Target: an effective hole mass of 2.211 mₑ, within 0.080 mₑ, among 12 crystals that contain germanium. Candidates are computed one by one using rVV10 in VASP 6.6.1. Earlier calculations give the band gap of each candidate:

| candidate | band gap (eV) |
|---|---|
| Cr2SiGeTe6 (R3) | 0.345 |
| MgGeSn2O4 (Pm) | 1.005 |
| GeSnF4 (P2_1) | 3.688 |
| MgGeO2 (P4/nmm) | 1.489 |
| Ge2Pb2TeSe2S (Pm) | 0.422 |
| MgGe3O4 (Amm2) | 1.291 |
| Sc3GeSbS7 (P3m1) | 0.848 |
| ScGeSbS4 (R3m) | 0.368 |
| CdGe2Cl6 (P-3m1) | 2.465 |
| Ge2BiSbTe5 (P3m1) | 0.454 |
| Ge4SnTe4S (R3m) | 0.627 |
| HfTi2Ge3O9 (P4mm) | 1.522 |

For crystals that contain germanium, earlier results mostly pair a larger band gap with a larger effective hole mass, and this guides the search.

1. Starting with GeSnF4, the effective hole mass comes out as 3.008 mₑ.
2. Since the value is too high, we pick CdGe2Cl6 with its smaller band gap (2.465 eV) and obtain 2.352 mₑ.
3. Above the target, hence HfTi2Ge3O9 next, whose band gap of 1.522 eV is smaller. Result: 0.734 mₑ.

No untried candidate has a band gap between 1.522 eV and 2.465 eV, the range indicated by the results and the search rule. The search therefore ends after three runs without a match, with CdGe2Cl6 closest at 2.352 mₑ.